## Target band gap of ZnS (zinc blende): search over share of Zn replaced by Mg

Sought: the share of Zn replaced by Mg at which ZnS (zinc blende) has a band gap of 2.43 eV, within 0.06 eV. Calculated with LDA in FLEUR MaX-R8.1. All calculations used structures relaxed earlier with PBEsol. Calculations can be run at 0, 25, 50, 75 and 100 % only.

The first run, at 0 %, gives 1.97 eV. The result of the first run, made at an end of the range, is too low. Only settings on one side are left, and 50 % comes next, giving 2.44 eV. This is within the tolerance. The search is complete after two runs. Between the runs, 2.43 eV is reached at about 48.9 % by interpolation.